Which of 8 crystals that contain gallium has an effective hole mass of 0.361 mₑ, within 0.060 mₑ? The effective hole mass is calculated for one candidate at a time. The calculations use r2SCAN in VASP 6.6.1.

The minimum direct gap of every candidate is known from earlier calculations. Here they are.

```
candidate       structure  minimum direct gap (eV)
Ga2BN3                 R3                    3.014
Al2GaInSbAs3           P1                    0.800
YAlGa2N4              I-4                    2.954
Ga6AsP5                Cm                    1.822
Sc3Al3Ga2P8          Cmm2                    1.171
AlGaCu2Te4             Pc                    0.876
YScGa2N4              I-4                    3.157
GaAs          zinc blende                    0.935
```

The choice is guided by earlier results. In crystals that contain gallium, the minimum direct gap and the effective hole mass mostly rise together. A larger minimum direct gap points to a larger effective hole mass.

The first candidate is YAlGa2N4. Its effective hole mass comes out at 1.742 mₑ.

Too high. The next candidate needs a smaller minimum direct gap. That is GaAs, at 0.935 eV. Its result is 0.116 mₑ.

Use a straight line through the two latest results. It suggests a minimum direct gap of about 1.239 eV. The nearest candidate left is Sc3Al3Ga2P8, at 1.171 eV. It gives 1.416 mₑ.

Consider where the search now stands. Judging by the results and the search rule, the wanted minimum direct gap lies between 0.935 eV and 1.171 eV. Every candidate still untried falls outside this interval. The best result so far is that of GaAs. It reached 0.116 mₑ. The search therefore closes without a match.